### Searching crystals of space group Ccce for a wanted density

Using PBEsol in GPAW, we calculate the density of 13 crystals of space group Ccce one at a time until one comes to 9.2 g/cm³, within 0.2 g/cm³. The mean atomic mass needs no new calculation. The values for all candidates are these:

| candidate | mean atomic mass (u) |
|---|---|
| PtGe4 | 97.12 |
| In4Cu | 104.57 |
| PdSn4 | 116.25 |
| In4Au | 131.25 |
| Al4Co | 33.37 |
| Ga4Au | 95.17 |
| PtPb4 | 204.78 |
| Al4Cu | 34.29 |
| ZnGa4 | 68.85 |
| PtSn4 | 133.98 |
| CuSn4 | 107.68 |
| Ga4Pt | 94.79 |
| Ga4Ag | 77.35 |

Among crystals of space group Ccce, a higher mean atomic mass has mostly gone together with a higher density in earlier results. This helps us decide which candidate to try.

For the first candidate, In4Cu, the calculation gives 7.7 g/cm³.

The result is below the target, so we pick a crystal with a higher mean atomic mass. In4Au, at 131.25 u, gives 9.1 g/cm³.

With this result inside the tolerance, the search has found its crystal after two runs.